# Band gap of Ge (diamond) as a function of thickness of a hydrogen-capped film with (001) faces

The aim is to set the thickness of a hydrogen-capped film with (001) faces so that Ge (diamond) reaches a band gap of 1.33 eV, to within 0.02 eV. Calculations with LDA in CP2K are used for this. Bear in mind that the runs are limited to 5.7, 7.1, 8.5 and 10 Å.

At 5.7 Å, the starting point, the value is 2.10 eV. Starting at an extreme setting gave a value that was too high. Only one direction is now open. The next run uses 8.5 Å and returns 1.38 eV. The value moved towards the target but did not reach it. So we carry on to 10 Å. It gives 1.32 eV. That is close enough to 1.33 eV. The search stops after three runs.